The goal is an ionisation energy of 6.3 eV, within 0.1 eV. We test 10 films with (110) faces one by one, using PBE in VASP 6.6.1. Earlier calculations provide the following values of band gap.

| candidate | crystal structure | film | band gap (eV) |
|---|---|---|---|
| Al2Ga2PN3(110) | Fmm2 | 4.8 Å | 1.01 |
| CsRbSnBr6(110) | F-43m | 7.9 Å | 1.71 |
| Mg2ZnCdO4(110) | P4mm | 11.1 Å | 0.93 |
| KBH4(110) | F-43m | 4.7 Å | 5.44 |
| MgSnP2(110) | I-42d | 8.4 Å | 1.13 |
| InAlN2(110) | I-42d | 8.4 Å | 0.85 |
| Ta2O5(110) | Cmmm | 3.7 Å | 2.84 |
| MgO(110) | zinc blende | 6.5 Å | 2.82 |
| CsI(110) | CsCl type | 16.5 Å | 3.34 |
| InP(110) | zinc blende | 16.8 Å | 0.88 |

Earlier results for films with (110) faces show that a larger band gap mostly goes with a higher ionisation energy. This guides the choice.

We start with InAlN2(110). It gives 5.2 eV. Since the value is too low, we try Ta2O5(110). Its band gap of 2.84 eV is larger. The result is 6.8 eV. The last two results suggest, by a linear estimate, a band gap of about 2.22 eV. CsRbSnBr6(110) is closest among those left, at 1.71 eV. It yields 6.6 eV. Since the value is too high, we try MgSnP2(110). Its band gap of 1.13 eV is smaller. The result is 5.4 eV. The search ended without a match. The results so far and the search rule place the wanted band gap between 1.13 eV and 1.71 eV. No untried candidate falls in that range. The closest result was that of CsRbSnBr6(110), at 6.6 eV.